# On the thickness of a film with (110) faces required for a chosen minimum direct gap in K2O (antifluorite)

The task is to determine the thickness of a film with (110) faces that brings the minimum direct gap of K2O (antifluorite) to 1.24 eV ± 0.01 eV, by calculations with r2SCAN+D3(BJ)-ATM in the unnamed code. Calculations are available only at 4.5, 6.7, 9 and 11.2 Å.

Starting at 6.7 Å, the calculation returns 1.44 eV. A second point is needed, as the first is too high and says nothing about the trend. At 11.2 Å the value is 1.53 eV. That step moved away from the target, so the search turns to 4.5 Å, on the opposite side. The result is 1.24 eV. With the target at 1.24 eV, the result falls within the tolerance. The search therefore stops.